Which of 11 films with (100) faces has an ionisation energy of 6.274 eV, within 0.100 eV? The ionisation energy is calculated with r2SCAN+D4 in VASP, one candidate at a time. Structure relaxation was done separately, with PBEsol, ahead of the calculations reported here.

From previous calculations, the band gap of every candidate is known. The table lists them.

```
candidate,crystal structure,film,band gap (eV)
In4AsPN2(100),–,"8 Å, As at the surface",1.171
Mg3H2Cl4(100),I4/mmm,14.6 Å,4.519
In2PN(100),–,"8 Å, P at the surface",1.122
In4SbPN2(100),–,"8 Å, Sb at the surface",1.269
MgZn2S3(100),I-4m2,5.8 Å,2.951
Ga3As2N(100),Imm2,3.7 Å,2.267
GaInSb2(100),Pmn2_1,8.9 Å,1.200
KCdSb(100),P4/nmm,11.9 Å,0.476
GaIn2Sb3(100),I-4m2,9.0 Å,0.731
Al2O3(100),C2/m,11.5 Å,5.213
SiO2(100),P4_12_12,10.1 Å,2.839
```

For films with (100) faces, earlier data suggest the band gap and the ionisation energy mostly rise together: a larger band gap usually means a higher ionisation energy. This steers the search. The first candidate is Ga3As2N(100), with an ionisation energy of 5.717 eV. Since the value falls short, we turn to MgZn2S3(100), with a larger band gap of 2.951 eV. The result is 6.206 eV. This crystal meets the target, so the search is done.